This search goes through 14 films with (311) faces, one at a time, until one shows a surface energy of 0.859 J/m² within 0.070 J/m². Method: PET-OMat-S in UPET.

From earlier calculations, mean nearest-neighbour distance for each candidate is as follows.

| candidate | crystal structure | film | mean nearest-neighbour distance (Å) |
|---|---|---|---|
| Ni3Ge(311) | Cu3Au type | 5.3 Å | 2.40 |
| Fe3Pt(311) | Cu3Au type | 6.6 Å | 2.52 |
| Mg2Si(311) | antifluorite | 22.9 Å | 2.69 |
| LiAl3(311) | Cu3Au type | 12.1 Å | 2.77 |
| Ni3Si(311) | Cu3Au type | 6.3 Å | 2.28 |
| GaFe3(311) | Cu3Au type | 6.5 Å | 2.46 |
| V(311) | bcc | 5.9 Å | 2.44 |
| Na2Te(311) | antifluorite | 8.7 Å | 2.95 |
| MnNi3(311) | Cu3Au type | 6.3 Å | 2.42 |
| Mg2Ge(311) | antifluorite | 9.6 Å | 2.66 |
| Co(311) | fcc | 13.8 Å | 2.44 |
| Au(311) | fcc | 3.7 Å | 2.80 |
| Ni(311) | fcc | 9.5 Å | 2.42 |
| Co3Rh(311) | Cu3Au type | 4.3 Å | 2.37 |

Earlier results for films with (311) faces show that those with a larger mean nearest-neighbour distance mostly have a lower surface energy. This guides the choice. The search begins with Mg2Si(311), whose surface energy is 1.110 J/m². That is too high, so the next candidate should have a larger mean nearest-neighbour distance: LiAl3(311), with 2.77 Å, which gives 0.886 J/m². Found after two runs: this crystal is within the tolerance of the target value.